Which of 14 crystals that contain lead has a band gap of 2.044 eV, within 0.100 eV? We calculate the band gap for one candidate at a time, with GLLB-SC in GPAW 26.7.0. Before these calculations we relax all structures with PBE. For all candidates the mean atomic mass is known in advance. Here it is:

| candidate | structure | mean atomic mass (u) |
|---|---|---|
| ZnCd2PbSe4 | P3m1 | 102 |
| CsPbBr3 | I4/mcm | 116 |
| Cd2PbSe2S | Imm2 | 104 |
| ZrTiPb2O6 | Amm2 | 65 |
| MgMoPb2O6 | I4/m | 63 |
| MgSnPb4Se4S2 | P2/m | 113 |
| Pb6SeS5 | C2/m | 124 |
| PbZrO3 | Amm2 | 69 |
| HgPbS2 | R3m | 118 |
| SnPbCl4 | R-3m | 78 |
| ZrHfPb2O6 | P4/mmm | 78 |
| ScPb2SbO6 | Imm2 | 68 |
| Cu2PbO2 | C2/c | 73 |
| Pb2SeS | R-3m | 131 |

For crystals that contain lead, earlier results link the two properties: when the mean atomic mass is higher, the band gap is mostly smaller. We choose candidates with this in mind.

The first candidate is SnPbCl4. Its band gap comes out as 5.080 eV.

Too high. Pb6SeS5 has a higher mean atomic mass, 124 u. Its result is 1.217 eV.

Fit a straight line to the last two results. The target sits at a mean atomic mass of about 114 u. MgSnPb4Se4S2, with 113 u, is the best match left and yields 0.461 eV.

The result for MgSnPb4Se4S2 moves away from the target. This goes against the rule of thumb. So the mean atomic mass is not all that counts. The search goes on. We need a higher value, so we move to a lower mean atomic mass. ZnCd2PbSe4 has 102 u and gives 1.998 eV.

So this crystal is the one we want. The search ends.